Tuning the volume per atom of Al2O3 (R-3c) by biaxial strain in the (0001) plane

Target: a volume per atom of 8.194 Å³ for Al2O3 (R-3c), with a tolerance of 0.020 Å³. The setting to vary is the biaxial strain in the (0001) plane, and the calculations use rigid-ion Morse in LAMMPS. Only the settings -3.6, -2.4, -1.2 and 0 % are available, so the search is limited to these values.

At -3.6 %, the first result is 7.916 Å³.
So far the result is too low. We know that stretching a crystal usually gives it more volume, so the next run uses -1.2 %. It gives 8.197 Å³.
That is within the tolerance, and the search ends after two runs.